**Matching a target minimum direct gap in SrTiSnPbO6 (I-4) through the biaxial strain in the (100) plane**

To find the biaxial strain in the (100) plane at which the minimum direct gap of SrTiSnPbO6 (I-4) comes to 3.038 eV (within 0.010 eV), I ran LDA calculations in GPAW. The available runs are at -1.5, -0.75, 0, +0.75 and +1.5 %, and computing at any other setting was not possible.

Starting at 0 %, the result is 2.962 eV.
Since the value is too low and a single point gives no direction, I tried +0.75 % next, which gives 2.901 eV.
From a linear estimate through the last two runs, the target should be near -0.93 %. The closest available setting, -0.75 %, gives 3.005 eV.
Based on a straight line through the previous two runs, about -1.23 % should do it. Running at -1.5 %, the nearest option, gives 3.043 eV.
With that, the target is met within tolerance and no further runs are needed.